Matching a desired formation energy within crystals that contain aluminium

Among 12 crystals that contain aluminium, we seek one with a formation energy of −0.9438 eV/atom to within 0.1000 eV/atom, calculating the formation energy with MACE-MPA-0 in MACE for one candidate at a time.

Previously computed values of the volume per atom are collected for all candidates in the following table.

```
candidate	structure	volume per atom (Å³)
NbAlO4	I4_1/a	10.12
AlCd2Pd	Pm	19.34
Mg6ScAl2GaO12	Pm	11.58
Al6AsP2N3	P3m1	15.47
Mn2AlCo	F-43m	11.71
Al3GaSb4	I-42m	29.88
PrAlO3	R-3c	10.99
AlGa7Sb3As5	Cm	25.85
Al3Ga3PN5	Cm	12.65
Al3NiAg	R3m	15.35
AlPt	P4/mmm	14.74
Al4Ga4Si3GeO20	P1	11.81
```

Among crystals that contain aluminium, previous calculations show that a larger volume per atom generally accompanies a higher formation energy. The selection is informed by this correlation.

The first candidate, Al3NiAg, gives a formation energy of −0.0658 eV/atom.

The result is above the target, so PrAlO3, with a smaller volume per atom of 10.99 Å³, is calculated next and gives −3.4032 eV/atom.

Joining the two most recent results with a straight line indicates a volume per atom of roughly 14.20 Å³. AlPt, at 14.74 Å³, is the closest remaining choice and returns −0.9409 eV/atom.

The target is reproduced within the tolerance, and this crystal is accordingly selected.